# Searching crystals that contain manganese for a wanted bulk modulus

Target: a bulk modulus of 37 GPa, within 6 GPa, among 12 crystals that contain manganese. Calculations are MACE-MPA-0 in MACE 0.3.16, one candidate per run. I collected the volume per atom of the candidates from earlier calculations:

| candidate | structure | volume per atom (Å³) |
|---|---|---|
| MnCrSe2 | Imm2 | 19.4 |
| MnCo4Ni3 | P-4m2 | 11.2 |
| Mn2GaAgTe4 | I-42m | 32.2 |
| Mn2Ni4AuPd | Pmmm | 13.1 |
| Mn5CdSe6 | C2/m | 21.0 |
| MnGa2Mo | P2_1/m | 14.5 |
| ScMnAu4 | C2/m | 18.1 |
| Ta6MnCoC8 | C2/m | 10.3 |
| MnCoP | P-62m | 11.2 |
| V2MnCdO7 | C2 | 14.2 |
| Mn2CoCuGe2 | P-6m2 | 13.2 |
| Li2MnCl4 | I4/mmm | 20.1 |

From what I have seen before for crystals that contain manganese, the bulk modulus tends to fall as the volume per atom rises. I pick candidates on that basis.

The first candidate is MnGa2Mo, and its bulk modulus comes out as 114 GPa. Above target. Next candidate: MnCrSe2, volume per atom 19.4 Å³, which is larger. It gives 57 GPa. Linear estimate: volume per atom about 21.1 Å³. Nearest remaining: Mn5CdSe6, 21.0 Å³. Result: 59 GPa. Mn5CdSe6 went the wrong way, contrary to the rule of thumb. Clearly the volume per atom is not the only factor. To bring the value down I chose Mn2GaAgTe4, whose volume per atom of 32.2 Å³ is larger. Its result is 38 GPa. That matches 37 GPa within tolerance, so I have my crystal.